Calculations with PBEsol in GPAW 26.7.0 determine the thickness of a film with (110) faces at which the minimum direct gap of CsBr (CsCl type) comes to 3.968 eV, within 0.002 eV. The available settings are limited to 9, 12, 15 and 18 Å.

The run at 12 Å comes first and gives 3.963 eV.

This is too low, and one run does not show which way to go. A second run at 18 Å gives 3.987 eV.

The target lies between the results at 12 Å and 18 Å, so the next run is at 15 Å. It gives 3.968 eV.

This is within the tolerance. The search ends after three runs.